Calculations with PBE in the unnamed plane-wave code are used to find, among 10 point defects in crystals that contain tantalum, one whose substitution energy equals 6.093 eV within 0.300 eV. One candidate is calculated at a time.

Earlier calculations give the following values of change in volume per atom for the candidates.

```
candidate,crystal structure,defect,change in volume (%)
Ta4As3P,C2,"Sb-doped, cell of 32 atoms",1.378
TaW2Mo2N5,P-6m2,"V-doped, cell of 40 atoms",-0.785
TaNb3C3,R3m,"Mo-doped, +1.5% biaxial strain in the (0001) plane, cell of 28 atoms",-0.552
Li2TaNbO6,R3,"Hg-doped, cell of 40 atoms",3.858
Ta2O2F3,C2/c,"Nb-doped, cell of 28 atoms",0.171
HfTa2C3,Immm,"N-doped, cell of 30 atoms",-0.200
TaSi5C6,P3m1,"N-doped, cell of 48 atoms",-0.377
YScTa2O8,P2,"Zr-doped, cell of 48 atoms",0.197
TaWN2,Pmm2,"Bi-doped, cell of 24 atoms",4.142
TiTaAl4,Amm2,"Nb-doped, cell of 36 atoms",0.041
```

The choice of candidate is guided by earlier results for point defects in crystals that contain tantalum: where the change in volume per atom is larger, the substitution energy is mostly higher as well.

The search starts with Nb-doped TiTaAl4, which gives -0.353 eV.

Since the result is below target, Hg-doped Li2TaNbO6 is chosen for its larger change in volume per atom of 3.858 %. It gives 5.891 eV.

This value lies within the tolerance, which identifies the crystal sought. The search stops after two runs.